Searching crystals of space group I4_1/amd that contain copper for a target volume per atom

Among 11 crystals of space group I4_1/amd that contain copper, I looked for one with a volume per atom of 14.66 Å³, within 0.20 Å³. I calculated the volume per atom with PBEsol in VASP, one candidate at a time.

For all candidates the mean atomic mass was known beforehand, as listed here.

```
candidate  mean atomic mass (u)
GaCuTe2                    97.1
MgCu2                      50.5
MgCuO2                     30.0
Cr2CuS4                    42.3
NiCu                       61.1
CdCu2                      79.8
Cu3O4                      36.4
SrCu2O2                    49.3
BaCu2O2                    59.3
CaCu2O2                    39.8
Cu2SiO4                    31.3
```

Earlier results show that, among crystals of space group I4_1/amd that contain copper, a higher mean atomic mass mostly goes with a larger volume per atom. This guided which candidate I tried next. The first candidate was Cr2CuS4. Its volume per atom came out as 16.21 Å³. The result was above the target, so the next run was Cu2SiO4, with its lower mean atomic mass of 31.3 u. It gave 10.60 Å³. From a linear estimate through the last two results, the target lies near a mean atomic mass of 39.3 u. The closest remaining candidate is CaCu2O2, at 39.8 u. It gave 12.87 Å³. After three runs, I stopped the search without a match. Judging from the results so far and the rule that guided the search, the wanted crystal should have a mean atomic mass between 39.8 u and 42.3 u, but none of the untried candidates lies in that range. The closest result was that of Cr2CuS4, at 16.21 Å³.